At which pressure does the lattice parameter a of ScRu (CsCl type) reach 3.2012 Å, within 0.0030 Å? Calculations with PBE in CP2K 2026.2 answer this. Runs are possible only at 0, 2, 4, 6 and 8 GPa.

The search starts at 8 GPa with a result of 3.1604 Å. The value is too low, and pressure usually shortens the lattice parameters. The next setting is therefore 4 GPa, with a result of 3.1860 Å. The linear estimate from the last two runs is about 1.6 GPa. The next run uses the nearest available setting, 2 GPa, and gives 3.1999 Å. This is within the tolerance, so the search ends.